What strain along [0001] under uniaxial stress brings the uniaxial stress of GdGa3O6 (R3) to a target value

At what strain along [0001] under uniaxial stress does GdGa3O6 (R3) get a uniaxial stress of −2.884 GPa, within 0.500 GPa? Calculations with r2SCAN in the unnamed plane-wave code answer that. As for the grid, it covers -2.4, -1.2, +1.2 and +2.4 % and nothing in between, since no other settings could be run.

A first run at −2.4 % yields −5.258 GPa. Here the physics helps: more stretching needs more tensile stress. With the current value too low, the search moves to +1.2 %, giving 2.570 GPa.

Drawing a straight line through the last two points puts the target near −1.3 %. At −1.2 %, the closest setting available, the result is −2.584 GPa. That matches −2.884 GPa within tolerance, so the search is done.

All runs in one place, in the order they were done:

| strain (%) | uniaxial stress (GPa) |
|---|---|
| −2.4 | −5.258 |
| 1.2 | 2.570 |
| −1.2 | −2.584 |